The task here is to find the biaxial strain in the (0001) plane at which the density of Al2GaAs2P (P3m1) comes to 3.662 g/cm³, within 0.008 g/cm³. We answer it by calculation with PET-OMat-S in UPET. Calculations are available only at the following settings: -1, 0, +1 and +2 %.

Starting at 0 %, we find 3.720 g/cm³. It helps here to recall that stretching a crystal usually lowers its density. The value obtained so far is too high, so the next run uses +2 %, on the side this indicates, and yields 3.608 g/cm³. Drawing a straight line through the last two results, we expect the target at about +1.0 %. The closest setting we can use is +1 %. It gives 3.664 g/cm³. The result meets the target of 3.662 g/cm³ within the tolerance, which ends the search after three runs.